At which pressure does the lattice parameter a of NaCl (rock salt) come to 5.48 Å, within 0.01 Å? This is determined here with PET-OMAD-S calculations carried out in UPET 0.3.1. The calculations are possible at the settings 0, 2, 4 and 6 GPa and at no others.

As a starting point, a run at 4 GPa yields 5.39 Å.

Pressure usually shortens the lattice parameters, as is known from physics. With the current value too low, this fixes the side on which the next setting lies, and 0 GPa was therefore run. Its result was 5.61 Å.

A linear estimate from the last two points puts the target at roughly 2.4 GPa. The next run is therefore made at 2 GPa, the nearest available setting, and gives 5.48 Å.

The value now agrees with the target of 5.48 Å within the tolerance, and the search is complete after three runs.